This section finds the pressure that gives HgSe (zinc blende) a shortest interatomic distance of 2.419 Å. The tolerance is 0.010 Å. PBEsol calculations in the unnamed plane-wave code are used. The available settings are -2, -1, 0, 0.9, 2.1, 4.5, 9, 15, 22.5 and 30 GPa. No other settings can be run.

The first run, at 0 GPa, gives 2.656 Å. So far the value is too high. We know that pressure usually brings the atoms closer together. The search therefore moves to 15 GPa and obtains 2.498 Å. From a straight line through the last two points, the target lies at about 22.50 GPa. The run at 22.5 GPa gives 2.452 Å. Drawing a straight line through the last two results gives about 27.88 GPa. At 30 GPa, the nearest setting, the result is 2.415 Å. The target is met within the tolerance, and the search is complete.